Among 8 crystals with the fluorite structure, I searched for the one whose maximum zone-centre phonon frequency without LO shift is 235.8 cm⁻¹, with a tolerance of 10.0 cm⁻¹. I calculated the maximum zone-centre phonon frequency without LO shift for each candidate in turn using SevenNet-0 in SevenNet. The table below lists the bulk modulus of each candidate, taken from earlier calculations.

```
candidate,bulk modulus (GPa)
ZrO2,225.72
CdF2,88.14
BaF2,62.27
HfO2,238.76
NiSi2,148.81
CoSi2,152.29
CaF2,73.88
CoRh2,150.98
```

Among crystals with the fluorite structure, a higher bulk modulus mostly goes with a higher maximum zone-centre phonon frequency without LO shift, according to earlier results. This helped me decide which candidate to try.

The first candidate I calculated was ZrO2, and its maximum zone-centre phonon frequency without LO shift came out as 552.6 cm⁻¹. This was too high, so I chose a crystal with a lower bulk modulus next: CaF2, whose bulk modulus is 73.88 GPa. It gave 294.2 cm⁻¹. To bring the result down, I went to BaF2, which has a lower bulk modulus (62.27 GPa). Its result was 233.2 cm⁻¹. That meets the target of 235.8 cm⁻¹ within the tolerance, so this is the crystal I wanted, found after three runs.